Adjusting biaxial strain in the (0001) plane to reach a chosen mean nearest-neighbour distance in TiB2 (P6/mmm)

Task: set the biaxial strain in the (0001) plane so that the mean nearest-neighbour distance of TiB2 (P6/mmm) is 1.91 Å, within 0.01 Å. Method: r2SCAN. Program: the unnamed code. Runs are possible only at -4.5, -3, -1.5 and 0 %.

The search starts at 0 %. The result is 1.96 Å.

The value so far is too high. Since stretching a crystal usually moves its atoms apart, the next setting is -3 %. It gives 1.91 Å. This lies within the tolerance. The search is complete after two runs.